The question addressed here is at which pressure the lattice parameter a of AlGaInN3 (P3m1) reaches 3.278 Å, within 0.002 Å, and calculations with VASP at the PBE level are used to answer it. Only the settings 0, 1.5, 3 and 6 GPa are accessible to the calculations, which restricts the comparison to these points.

At 6 GPa, the initial calculation yields 3.257 Å. The result so far was too low, and since pressure usually shortens the lattice parameters, the next run used 1.5 GPa, which gave 3.288 Å. A linear estimate based on the two latest runs gives roughly 3.0 GPa, and the calculation at the closest available setting, 3 GPa, returns 3.277 Å. This value is within the tolerance of the target, so no further runs were needed, and the search was complete after three runs.